Goal for WC (WC type): find the pressure that gives a maximum zone-centre phonon frequency without LO shift of 624.96 cm⁻¹, to within 0.90 cm⁻¹. Runs are done in the unnamed plane-wave code at the r2SCAN level. We can set up runs at 0, 2.5, 5 and 7.5 GPa and at no other setting.

Starting at 5 GPa, the calculation gives 630.67 cm⁻¹. With the value above target, the next run goes to 7.5 GPa to see the trend. It gives 636.36 cm⁻¹. Drawing a straight line through the two latest results points to roughly 2.5 GPa. At 2.5 GPa, the nearest setting, the value is 624.86 cm⁻¹. Target reached, and the search ends after three runs.